Which of the crystals of space group Cmmm has the wanted density of states near the Fermi level?

Which of 9 crystals of space group Cmmm has a density of states near the Fermi level of 0.10 states/eV per atom, within 0.02 states/eV per atom? To answer this, we calculate the density of states near the Fermi level with HSE06 in the unnamed code, one candidate at a time.

Each candidate's mean nearest-neighbour distance has been calculated before, and the values are summarised below.

```
candidate,mean nearest-neighbour distance (Å)
TaNb,2.8462
ZrTaCo4Si4,2.3195
ZrTi3C4,2.1805
Al4Ni3Pt,2.5088
NbW,2.7772
TaW,2.7618
VW,2.6006
V5Ru,2.5141
ZrTa3C4,2.2308
```

In earlier results for crystals of space group Cmmm, the mean nearest-neighbour distance and the density of states near the Fermi level have mostly risen together, so that a larger mean nearest-neighbour distance usually means a higher density of states near the Fermi level. We follow this pattern when choosing the next candidate.

For the first candidate, NbW, the density of states near the Fermi level is 0.62 states/eV per atom.

This is too high, so a crystal with a smaller mean nearest-neighbour distance comes next: ZrTaCo4Si4, with 2.3195 Å. It gives 0.29 states/eV per atom.

This is above the target. A smaller mean nearest-neighbour distance should help. ZrTi3C4 has a mean nearest-neighbour distance of 2.1805 Å, and its result is 0.09 states/eV per atom.

Since the result lies within the tolerance of the target, this is the crystal we were searching for.